Which of the crystals of space group P2 has the wanted effective electron mass?

The task is to find, among 16 crystals of space group P2, a crystal whose effective electron mass is 2.2 mₑ. A deviation of 0.1 mₑ is allowed. The calculations use PBEsol in VASP, one crystal after another. Each candidate's minimum direct gap is known from earlier calculations and is shown in the table.

| candidate | minimum direct gap (eV) |
|---|---|
| Na6WSiO8 | 3.047 |
| La2TaNbO8 | 3.692 |
| Ge3SnO8 | 1.635 |
| ZrHfSn2O8 | 3.068 |
| SiGe3O8 | 2.563 |
| Na6WPbO8 | 1.789 |
| SiSn3O8 | 1.654 |
| HfSn3O8 | 2.309 |
| LaYNb2O8 | 3.595 |
| YScTaNbO8 | 3.904 |
| LaScTaNbO8 | 3.643 |
| Ti3GeO8 | 2.454 |
| ZrHfGe2O8 | 3.135 |
| TaNbAl2O8 | 3.581 |
| ZrHfSi2O8 | 3.401 |
| AuBiTe2O8 | 1.094 |

What do earlier results tell us? For crystals of space group P2, the effective electron mass is mostly larger when the minimum direct gap is larger. We pick candidates with this in mind.

We start with Na6WPbO8. The result is 0.6 mₑ. The value is below the target. The next candidate should have a larger minimum direct gap. We take ZrHfGe2O8, whose minimum direct gap is 3.135 eV. The result is 0.5 mₑ. The value for ZrHfGe2O8 went away from the target. The minimum direct gap is clearly not the only factor. The search continues. We are too low. A crystal with a larger minimum direct gap should help. YScTaNbO8 has 3.904 eV and gives 2.1 mₑ. This crystal meets the target of 2.2 mₑ. We stop after three runs.